Mean nearest-neighbour distance of Al2O3 (C2/m) tuned by thickness of a film with (001) faces

Aim of this series: the thickness of a film with (001) faces giving Al2O3 (C2/m) a mean nearest-neighbour distance of 1.763 Å within 0.001 Å, found from runs with PET-OMat-S in UPET 0.3.1. We could run the calculations at 5.5, 11, 16.5 and 22 Å, and at no other settings.

The series began at 22 Å, with a result of 1.789 Å.
The result of the first run, made at an end of the range of settings, was too high. That left only the settings on one side. 11 Å was tried next and gave 1.778 Å.
Since the last step had not gone far enough, the next run went further, to 5.5 Å, and gave 1.762 Å.
The result lay within the tolerance, so the search stopped there.